Searching crystals of two elements for a target transverse speed of sound

This search goes through 8 crystals of two elements one at a time, calculating the transverse speed of sound with PBEsol in GPAW, until one reaches 2.52 km/s within 0.05 km/s.

Earlier calculations give the volume per atom of each candidate:

| candidate | structure | volume per atom (Å³) |
|---|---|---|
| MnAl2 | fluorite | 16.7 |
| TaSi2 | I4/mmm | 14.5 |
| ScIn3 | Cu3Au type | 21.9 |
| Rb2Se | antifluorite | 41.8 |
| Y2O3 | P-3m1 | 13.2 |
| Cr3Ge2 | P-6m2 | 13.5 |
| MgTe | rock salt | 25.7 |
| Li3Ag | P6_3/mmc | 16.6 |

Going by earlier results for crystals of two elements, candidates with a larger volume per atom should mostly have a lower transverse speed of sound, so the choice is made on that basis. We began with Cr3Ge2, which gives 3.11 km/s. Above the target, hence a larger volume per atom: ScIn3, with 21.9 Å³, gives 1.94 km/s. A linear estimate from the last two points suggests a volume per atom near 17.7 Å³. The closest remaining candidate is MnAl2, at 16.7 Å³, giving 2.89 km/s. The closest result was 2.89 km/s, obtained for MnAl2. That is not close enough, as the results and the guiding rule indicate a volume per atom between 16.7 Å³ and 21.9 Å³, and no candidate left untried lies in that range. The search therefore closes without a result.